We searched among 14 crystals of space group R-3m that contain nitrogen for one with a minimum direct gap of 0.39 eV, within 0.09 eV, calculating the minimum direct gap with LDA in SIESTA for one candidate at a time. All calculations were performed on structures that had previously been relaxed with PBEsol. For all candidates, the mean atomic mass is available in advance and is summarized below.

| candidate | mean atomic mass (u) |
|---|---|
| ScGaN2 | 35.67 |
| GaIn3N4 | 58.78 |
| GaAl3N4 | 25.84 |
| Y4GaN5 | 49.54 |
| Ga3AlN4 | 36.52 |
| YSc2Al2N5 | 30.28 |
| Y3AlN4 | 43.72 |
| Sc2AlInN4 | 35.97 |
| YSc2In2N5 | 47.85 |
| GaInN2 | 53.14 |
| ScAlN2 | 24.99 |
| InAlN2 | 42.45 |
| Sc4GaN5 | 31.96 |
| Si5PbN8 | 32.83 |

Since earlier results for crystals of space group R-3m that contain nitrogen show that a smaller minimum direct gap is mostly found where the mean atomic mass is higher, the search was directed accordingly. We began with Si5PbN8, for which the calculation yields 0.96 eV. This is above the target, so we turned to a crystal with a higher mean atomic mass, namely Ga3AlN4 (36.52 u), which gives 1.41 eV. Unexpectedly in light of the rule of thumb, Ga3AlN4 brings the value further from the target, implying that more than the mean atomic mass is involved. We then continued the search. As the value lies above the target, the search continued with Y4GaN5, which has a higher mean atomic mass of 49.54 u and gives 1.01 eV. The value exceeds the target, and we therefore selected GaIn3N4, whose mean atomic mass of 58.78 u is higher. Its calculation gives 0.34 eV. This candidate is accordingly the crystal in question, which brought the search to an end.